The aim here is to find the shear strain between [001] and [110] that gives LiZn (Fd-3m) a mean nearest-neighbour distance of 2.6230 Å, within 0.0040 Å. I ran the calculations with PET-MAD-S 1.6 in UPET. The available settings are 0, +1.8, +3.6 and +5.4 %. No runs are possible between or beyond these values.

The first run, at +5.4 %, gave 2.5739 Å.

Starting from the extreme setting gave a result below the target, so there was only one direction left to go. I moved to +1.8 %, and the result was 2.6211 Å. Since this lies within the tolerance, no further runs were needed. The search took two runs in total.